Using GPAW with HSE06@PBE, we calculate the band gap of 11 crystals of three elements one at a time, until one reaches 1.7 eV within 0.1 eV. Geometries were relaxed with rev-vdW-DF2 before the runs reported here.

The table below lists the mean atomic mass of each candidate, which is already known.

```
candidate         mean atomic mass (u)
SiPBr (Ima2)                     46.32
Pb8Se7S (Amm2)                  140.15
WMoTe4 (P3m1)                   131.70
GeIBr (P3m1)                     93.14
MgGe3O4 (Amm2)                   38.27
W3MoS8 (P-6m2)                   75.33
CdGe2Br6 (P-3m1)                 81.90
ZnSn7O8 (Cm)                     64.02
GeSiO3 (R-3)                     29.74
MgGeO2 (Cmc2_1)                  32.23
Ge4Te3S (Pm)                     88.17
```

Guiding the search is a trend seen earlier in crystals of three elements, whose members with a higher mean atomic mass mostly show a smaller band gap.

First up is GeSiO3: 3.8 eV. Too high. Moving to a higher mean atomic mass, we try Ge4Te3S (88.17 u) and get 0.6 eV. A straight line through the last two results puts the target at a mean atomic mass of about 68.08 u. Of the candidates left, ZnSn7O8 comes nearest with 64.02 u, and it gives 1.2 eV. The linear estimate from the last two results is a mean atomic mass of about 43.89 u. SiPBr, with 46.32 u, is nearest among those left and gives 1.7 eV. Here the search ends, since this is the crystal that was looked for.